A screen of crystals that contain beryllium for a chosen effective hole mass

To find a crystal with an effective hole mass of 0.217 mₑ (tolerance 0.010 mₑ) among 9 crystals that contain beryllium, we calculated candidates individually with WC in FLEUR. Each structure had been relaxed with PBEsol before the present calculations.

Earlier calculations provide the band gap for every candidate, as given below.

```
candidate    structure  band gap (eV)
BeSe       zinc blende          2.472
BeS           wurtzite          3.458
BeTe       zinc blende          1.834
BeCdSeS            R3m          1.822
CaBe2As2         P-3m1          0.592
BeS        zinc blende          2.921
ZnBeS2           P-4m2          2.932
CaBe2P2          P-3m1          0.635
Be5CdSe6          P3m1          1.406
```

Guided by earlier results for crystals that contain beryllium, candidates were chosen on the basis that a larger band gap mostly goes with a larger effective hole mass among them.

With BeSe as the first candidate, the effective hole mass is 0.352 mₑ. Being too high, the value calls for a smaller band gap. For Be5CdSe6, with 1.406 eV, the result is 0.517 mₑ. Moving away from the target, the result of Be5CdSe6 shows that the band gap is not the only relevant factor. We continued with further candidates. With the value above the target, we turned to CaBe2As2, whose band gap is smaller at 0.592 eV, giving 0.216 mₑ. This crystal is therefore the one sought, and the search ended after three runs.